Calculations with PBE in SIESTA 5.4.2 are used to find, among 12 crystals of space group Pmm2, a crystal with a bulk modulus of 51.87 GPa, within 2.00 GPa. The candidates are treated one at a time.

The formation energy of each candidate is known from earlier calculations and is listed in the following table.

| candidate | formation energy (eV/atom) |
|---|---|
| CaCdPCl | -1.127 |
| LaZrHf2 | 0.212 |
| Zn2Hg2Te3S | -0.357 |
| AlInSbP | -0.227 |
| Cu3SbP | 0.171 |
| RbLaSeO | -2.088 |
| InBAsP | 0.112 |
| Hg4Te3S | -0.270 |
| SrCdPCl | -1.130 |
| LuZrHf2 | 0.030 |
| NaZn2TlF6 | -2.404 |
| AlInBiP | -0.100 |

As earlier results for crystals of space group Pmm2 show, those with a higher formation energy mostly have a higher bulk modulus as well, and this relationship informs the order in which candidates are examined.

1. The calculation for InBAsP, taken first, gives 79.90 GPa.
2. Since the result exceeds the target, the next candidate is chosen with a lower formation energy. This is SrCdPCl, with a formation energy of -1.130 eV/atom, and its calculation yields 38.49 GPa.
3. Since the result falls short of the target, the next candidate is chosen with a higher formation energy. This is Zn2Hg2Te3S, with a formation energy of -0.357 eV/atom, and its calculation yields 52.75 GPa.

The result matches the target of 51.87 GPa within the tolerance, so this crystal is identified as the one sought.